We want to find the pressure at which Al2GaInN4 (I-4) has a band gap of 2.333 eV, within 0.010 eV. To find it, we use calculations with PBE, carried out in FLEUR. These calculations start from structures that had been relaxed with PBEsol, not with the method used for the values themselves. Calculations are available only at the following settings: 0, 2.5, 5, 7.5 and 10 GPa.

The first run, at 0 GPa, gives 2.105 eV. Since the first run already sat at one end of the range of settings and its value was too low, the remaining candidates all lie on one side of it. Of these, 5 GPa comes next, and it gives 2.260 eV. A straight line through the last two runs reaches the target at about 7.4 GPa. The nearest available setting is 7.5 GPa, which gives 2.332 eV. At 7.5 GPa we obtain 2.332 eV, which meets the target. In total the search needed three runs.